Search among 12 crystals of space group P3m1 that contain selenium for a density of 8.142 g/cm³ (tolerance 0.100 g/cm³). Each candidate run separately, PBE+D3(BJ) in VASP 6.6.1. Mean atomic mass is available for every candidate:

| candidate | mean atomic mass (u) |
|---|---|
| VWSeS3 | 68.3 |
| Ir2TeSe3 | 124.8 |
| GaInSeS | 73.9 |
| GaSb3Te3Se3 | 105.5 |
| Mo4TeSeS6 | 65.2 |
| HfNbPtSe6 | 104.5 |
| AlGaTl2Se3S | 96.8 |
| WMo3Te4Se4 | 108.2 |
| VSnSe2S2 | 65.3 |
| VMoSe3S | 69.3 |
| Pt2Re2SeS7 | 88.8 |
| GaIn3Se2S2 | 79.5 |

Previous results for crystals of space group P3m1 that contain selenium: higher mean atomic mass, mostly higher density. Used to order the candidates.

1. Run 1, VWSeS3: density 6.486 g/cm³.
2. This is too low, so the next candidate has a higher mean atomic mass: Pt2Re2SeS7, with 88.8 u. It gives 8.201 g/cm³.

Pt2Re2SeS7 reaches 8.201 g/cm³, which meets the target. Two runs in total.